The question is at which strain along [001] under uniaxial stress the volume per atom of Cu (fcc) reaches 11.508 Å³, within 0.005 Å³. We answer it with r2SCAN calculations in VASP. No settings other than -1.5, 0, +1.5 and +3 % can be used for a run.

Run 1 is made at −1.5 %. Result: 11.447 Å³.

Known from physics: stretching a crystal usually gives it more volume. With the current value too low, the search moves to +1.5 % and obtains 11.511 Å³.

The result is within the tolerance, which completes the search. In total we made two runs.

An interpolation between the runs places the exact value of 11.508 Å³ at about +1.36 %.